Here is a search problem. For Mg2SiSnAs4 (I-4), at which biaxial strain in the (100) plane does the volume per atom come to 25.05 Å³ within 0.05 Å³? The runs use PBEsol in VASP 6.6.1. The available settings are limited to -2, -1, 0, +1 and +2 %.

As a starting point we take -2 %, which gives 24.95 Å³.

The current value is too low, and stretching a crystal usually gives it more volume. Both together point to 0 % as the next setting. Running it gives 25.43 Å³.

Now the target is bracketed by -2 % and 0 %. We pick -1 %, between the two, and get 25.20 Å³.

No setting meets the target. The neighbouring settings -2 % and -1 % give results on either side of 25.05 Å³, yet both miss the tolerance. Of the two, -2 % comes closest with 24.95 Å³. Drawing a straight line between them, we would expect the target at about -1.6 %.